The effective electron mass across crystals of four elements and the search for a chosen value

Which of 15 crystals of four elements reaches an effective electron mass of 0.738 mₑ, within 0.030 mₑ? To answer this, the effective electron mass is calculated with LDA in VASP, one candidate after another.

Previous calculations supply the minimum direct gap of all candidates considered here, which are listed in the following table.

| candidate | structure | minimum direct gap (eV) |
|---|---|---|
| Cs2AgBiF6 | Fm-3m | 3.21 |
| BaSrTi2O6 | R3m | 1.87 |
| KTi2AlO6 | Amm2 | 3.15 |
| Zn3BeCd4Se8 | Pm | 0.84 |
| YSc3InN5 | Cm | 1.23 |
| Ge4SN4O | Cm | 2.75 |
| CaHfAl2O6 | R32 | 3.97 |
| Y2Sc2InN5 | C2/m | 1.16 |
| MgSnBi2O6 | R3 | 3.21 |
| Mg3Cd5Te6Se2 | R3m | 0.54 |
| Mg2HgSeS2 | Cm | 1.51 |
| Sc2GaInO6 | P-3m1 | 2.29 |
| ZnCdSb3I | Cc | 0.97 |
| InPb2PO6 | P4/mmm | 0.85 |
| BaCaHf2O6 | Fm-3m | 3.53 |

Earlier results for crystals of four elements show that those with a larger minimum direct gap mostly have a larger effective electron mass, and this trend guides the choice of candidates.

Starting with Mg2HgSeS2, the calculation gives an effective electron mass of 0.178 mₑ.

The result is too low, so a candidate with a larger minimum direct gap is needed, and Ge4SN4O, at 2.75 eV, gives 0.293 mₑ.

With the value too low, the next choice is CaHfAl2O6, which has a larger minimum direct gap of 3.97 eV and gives 0.764 mₑ.

With this result, the crystal in question is identified as the one that was sought, after three runs in total.